For ZrHfMo2Si2 (Pmc2_1), the aim is a volume per atom of 16.65 Å³, within 0.03 Å³, and the quantity to be varied is the biaxial strain in the (001) plane. The calculations were carried out at the PBEsol level in VASP 6.6.1. Calculations are, however, available only at -1.6, -0.8, 0, +0.8 and +1.6 %, so the answer must be drawn from these settings alone.

We begin at 0 %, which gives 16.34 Å³.
Because stretching a crystal usually gives it more volume, a value that is too low indicates which side of the range to explore. The next run, at +1.6 %, yields 16.65 Å³.
The result lies within the tolerance, so no further runs are needed.